This record addresses the following question: which of 13 crystals of three elements has a volume per atom of 17.3 Å³, within 0.8 Å³? The volume per atom is calculated for one candidate at a time with PBE in the unnamed code. The mean atomic mass, known for all candidates, is given in the table below.

```
candidate                   mean atomic mass (u)
VHg2N2 (P-4m2)                              96.0
Ga5As3P2 (I-4m2)                            63.5
GaIn5P6 (P-3m1)                             69.1
NaAsTe3 (cubic perovskite)                  96.1
SrAl2O2 (P6/mmm)                            34.7
Mg3Sn2N2 (Cmm2)                             48.3
TaAl5B (P6/mmm)                             46.7
BaZnH4 (P4/mmm)                             34.5
Si2Bi2Se (Cmc2_1)                          110.6
GeSn3O8 (Immm)                              46.4
ZnCd3O4 (P4/mmm)                            58.3
MnFe2N2 (P-3m1)                             38.9
PdIr3B (P4/mmm)                            138.8
```

The choice of candidate is guided by earlier results for crystals of three elements: where the mean atomic mass is higher, the volume per atom is mostly larger as well.

The first calculation, for NaAsTe3, yields 34.3 Å³. To bring the result down, a crystal with a lower mean atomic mass is chosen, namely BaZnH4 at 34.5 u, and it yields 11.9 Å³. The straight line through the two most recent results reaches the target at a mean atomic mass of about 49.4 u. Mg3Sn2N2, whose mean atomic mass of 48.3 u is nearest, yields 25.8 Å³. On a straight line through the last two points, the target corresponds to a mean atomic mass of approximately 39.9 u. The nearest remaining crystal, MnFe2N2 (38.9 u), gives 8.8 Å³. A straight line through the last two results puts the target at a mean atomic mass of about 43.6 u. Of the remaining candidates, GeSn3O8 comes nearest (46.4 u) and gives 11.9 Å³. This result is too low. A crystal with a higher mean atomic mass is therefore next. This is TaAl5B, with a mean atomic mass of 46.7 u. It gives 17.0 Å³. The result is close enough to 17.3 Å³, so this is the crystal that was looked for. The search took six runs.